Which share of Ge replaced by Sn gives GeSe2 (I-42d) the density we want?

We want to know at which share of Ge replaced by Sn the density of GeSe2 (I-42d) comes to 4.61 g/cm³, allowing 0.02 g/cm³ either way. WC calculations in SIESTA 5.4.2 will tell us. You can only run the calculation at the following settings: 0, 25, 50, 75 and 100 %.

Starting at 50 %, we obtain 4.79 g/cm³. Too high so far. Since one run says nothing about the direction, we add a run at 25 %. It gives 4.69 g/cm³. From a straight line through the last two points, the target should lie near 5 %. The closest setting we can use is 0 %, and there the result is 4.61 g/cm³. This lies within the tolerance of the target, so no further runs are needed.